For WO3 (P4/ncc), we look for the thickness of a film with (100) faces at which the minimum direct gap equals 2.7 eV to within 0.1 eV. Each run uses LDA in SIESTA. Structures used here come from earlier relaxations with PBEsol. The setting can take the values 5.3, 7.9, 10.5 and 13.2 Å, and runs at intermediate settings are not possible.

We start at 7.9 Å and obtain 1.8 eV. Too low, but a single run does not tell us the direction. At 13.2 Å the result is 1.0 eV. Since the last step moved away from the target, we try 5.3 Å on the other side. The result is 2.7 eV. That meets the target of 2.7 eV within the tolerance. The search ends after three runs.